At what share of Al replaced by In does Al6WO12 (R-3) get a lattice parameter a of 9.596 Å, within 0.005 Å? Calculations with MACE-MPA-0+D3(BJ) in MACE answer that. The available runs are at 0, 50, 83.3 and 100 %, and computing at any other setting was not possible.

First try: 0 %, which gives 8.647 Å. With the first run at the end of the range already too low, the search could only move one way. Running 83.3 % gave 9.581 Å.

That moved the right way but not far enough, so the next run is at 100 %, further on. It gives 9.607 Å. Since 83.3 % and 100 % are adjacent settings and their results straddle 9.596 Å without either landing within tolerance, there is nothing more to try. The nearest is 100 %, giving 9.607 Å. Drawing a straight line between the two gives about 93 %.